This entry seeks the biaxial strain in the (0001) plane at which CuScO2 (R-3m) has a volume per atom of 13.1 Å³. A deviation of 0.1 Å³ is accepted. The runs use PBEsol+U in VASP. Only the settings 0, +1.5, +3 and +4.5 % are available for runs.

Run one is at 0 %. It gives 12.6 Å³.

The value so far is too low. It is known that stretching a crystal usually gives it more volume. The next setting is chosen on the side this points to. That setting is +1.5 %. It gives 12.8 Å³.

The direction was right, the step too short. A run at +3 % goes further. The result is 13.1 Å³.

This is close enough to the target. No further runs are needed.

The following table records each run described above, from first to last.

```
strain (%),volume per atom (Å³)
0,12.6
1.5,12.8
3,13.1
```